# Identification of a crystal with the required ionisation energy among single layers

Among 11 single layers, one with an ionisation energy of 7.04 eV within 0.08 eV is searched for. Each candidate is calculated in turn with PBE0@PBE using GPAW. Relaxation of the crystal structures had been carried out with rev-vdW-DF2 in advance. Earlier calculations give the following values of band gap for the candidates.

<table>
<tr><th>candidate</th><th>band gap (eV)</th></tr>
<tr><td>ZrSnF6</td><td>7.08</td></tr>
<tr><td>SiC</td><td>4.02</td></tr>
<tr><td>AlPN2</td><td>3.51</td></tr>
<tr><td>Si3H</td><td>2.16</td></tr>
<tr><td>AlTlBr4</td><td>4.20</td></tr>
<tr><td>BN</td><td>6.33</td></tr>
<tr><td>SnPS3</td><td>2.98</td></tr>
<tr><td>Sb2Se3</td><td>2.01</td></tr>
<tr><td>PbO</td><td>4.33</td></tr>
<tr><td>WS2</td><td>3.06</td></tr>
<tr><td>GeSnTe2</td><td>1.69</td></tr>
</table>

The choice is guided by a trend seen in earlier results for single layers: the band gap and the ionisation energy mostly rise together. The first candidate is SnPS3, with an ionisation energy of 6.49 eV. This is too low, so a crystal with a larger band gap is taken next: SiC, with 4.02 eV. It gives 5.85 eV. SiC does not follow the rule of thumb, as its result moved away from the target. The band gap thus does not account for everything, and the search is continued. Since the value is too low, BN is calculated next for its larger band gap of 6.33 eV. The result is 7.02 eV. This matches 7.04 eV within the tolerance, so the search is concluded with this crystal.